Finding a crystal with the wanted Debye temperature among crystals of space group R-3m

Among 13 crystals of space group R-3m, we want one whose Debye temperature comes to 460 K, within 20 K. Calculations run one candidate at a time with PET-OMat-S in UPET 0.3.1. Below is the mean atomic mass for all candidates, known before the search starts.

| candidate | mean atomic mass (u) |
|---|---|
| Al4Te3 | 70.10 |
| Zr2VZn3 | 71.59 |
| FeNi2Pt | 92.08 |
| Pt4GeSe5 | 124.78 |
| PrY | 114.91 |
| TaB2 | 67.52 |
| Ti2VMn4W | 68.78 |
| Sc2CN | 28.98 |
| NiCu4 | 62.58 |
| Nb7Fe6 | 75.80 |
| Co3Cu | 60.09 |
| Ti4VC5 | 30.25 |
| LaPt2Si | 139.29 |

Among crystals of space group R-3m, a higher mean atomic mass has mostly gone with a lower Debye temperature in earlier results. We use that to guide the choice. To start, we calculate Pt4GeSe5 and get 206 K. That is too low, so a crystal with a lower mean atomic mass is next: FeNi2Pt, whose mean atomic mass is 92.08 u. It gives 370 K. Following a straight line through the two latest results, we aim for a mean atomic mass of about 74.13 u. That points to Nb7Fe6 (75.80 u), which gives 347 K. The result for Nb7Fe6 moved away from the target, against the rule of thumb, so the mean atomic mass is clearly not all that counts. We carry on with the search. Since that's too low, we look for a lower mean atomic mass. For NiCu4 the mean atomic mass is 62.58 u, and the result is 381 K. The linear estimate from the last two results is a mean atomic mass of about 31.86 u. We take Ti4VC5, at 30.25 u the nearest one left, and get 891 K. A linear estimate based on the last two results gives a mean atomic mass of roughly 57.57 u. Among those left, Co3Cu is closest at 60.09 u. Its result is 447 K. This crystal meets the requirement, which finishes the search after six runs.